**Searching among crystals that contain tantalum for a given formation energy**

Among 13 crystals that contain tantalum, we seek one with a formation energy of −2.8030 eV/atom (within 0.1000 eV/atom). Candidates are calculated singly, with PBE in GPAW, until one meets this.

The mean atomic mass of each candidate is known already. The values are these:

| candidate | structure | mean atomic mass (u) |
|---|---|---|
| Ca2LaTaO6 | I4/m | 49.60 |
| HfTiTa2O8 | Cmmm | 59.69 |
| HfTa3C2N2 | P3m1 | 96.67 |
| TaNb3Bi4 | C2 | 161.95 |
| TaNb4C5 | Amm2 | 61.26 |
| ScTaGe4 | F222 | 86.07 |
| TaMnMoP3 | R3 | 70.79 |
| Ta2WN3 | P-6 | 97.96 |
| TaVO5 | Pm | 44.56 |
| ZrTa2B6 | R-3m | 57.55 |
| TaSi3Ge4 | Amm2 | 69.47 |
| Ta5P6 | P6_3/mcm | 99.14 |
| TaAlO4 | I4_1md | 45.32 |

Among crystals that contain tantalum, a higher mean atomic mass has mostly gone together with a higher formation energy in earlier results, and this is used to choose among the candidates.

First, TaNb4C5 is calculated, giving −0.2200 eV/atom.

Since the value exceeds the target, the next candidate should have a lower mean atomic mass. This is TaAlO4, at 45.32 u, which yields −2.8470 eV/atom.

The result fits the target, so this is the crystal in question. In all, two runs were made.